**Finding the share of P replaced by As that gives GaIn2P3 (Imm2) a target effective hole mass**

Here the goal is an effective hole mass of 0.12 mₑ for GaIn2P3 (Imm2), to within 0.01 mₑ, by adjusting the share of P replaced by As. I did the calculations with r2SCAN in VASP. My runs are limited to 0, 16.7, 50 and 83.3 %, with nothing in between.

At 16.7 % the first calculation gives 0.18 mₑ. This is above the target, but one run isn't enough to know where to go, so the second run was at 50 %, giving 0.12 mₑ. Since this is within the tolerance, I ended the search here.